Which strain along [0001] under uniaxial stress puts the density of Co6WMo (P-6m2) at 11.35 g/cm³, allowing 0.01 g/cm³ either way? Runs with PBE in VASP 6.6.1 provide the answer. Runs were possible at a fixed set of values, namely -2, -1, 0, +1 and +2 %.

A first run at 0 % returns 11.41 g/cm³. The result is too high. Basic physics says that stretching a crystal usually lowers its density. This makes +1 % the sensible next setting. It returns 11.35 g/cm³. The value falls within the tolerance. With two runs, the search is complete.